## Identification of a crystal with a specified shear modulus among crystals that contain indium

One of 10 crystals that contain indium with a shear modulus of 94 GPa, within a tolerance of 3 GPa, is sought. The candidates are calculated in turn with PET-OMat-S, using UPET.

Earlier calculations provide the formation energy for every candidate. These values are collected in the following table.

\begin{tabular}{lrr}
\hline
candidate & structure & formation energy (eV/atom) \\
\hline
Al2GaIn4B3Sb10 & C2 & 0.146 \\
GaIn4As3P2 & Imm2 & -0.249 \\
Al2InSbAs2 & Imm2 & -0.279 \\
InAg9Sn2 & P-6m2 & 0.045 \\
Sc2AlIn3N6 & P2/m & -0.637 \\
InAuTe2 & P3m1 & -0.222 \\
Al2Ga3In4BSb10 & C2 & -0.023 \\
In4AsP2N & R3m & -0.033 \\
InAgAu & half-Heusler & -0.105 \\
AlGaIn2Sb2As2 & Pmm2 & -0.188 \\
\hline
\end{tabular}

Among crystals that contain indium, earlier results indicate that the shear modulus is mostly lower where the formation energy is higher. The candidates are selected with this in mind.

The search begins with Al2Ga3In4BSb10, and its shear modulus is found to be 24 GPa.

The value is too low. The next candidate is therefore Sc2AlIn3N6, whose formation energy is lower, at -0.637 eV/atom, and for which 103 GPa is obtained.

The value is too high. The next candidate is therefore Al2InSbAs2, whose formation energy is higher, at -0.279 eV/atom, and for which 28 GPa is obtained.

It is expected, on the evidence of the completed runs and of the search rule, that the wanted crystal has a formation energy between -0.637 eV/atom and -0.279 eV/atom. No untried candidate is found in this interval, so the search ends here. Of the crystals computed, Sc2AlIn3N6 came closest, with 103 GPa.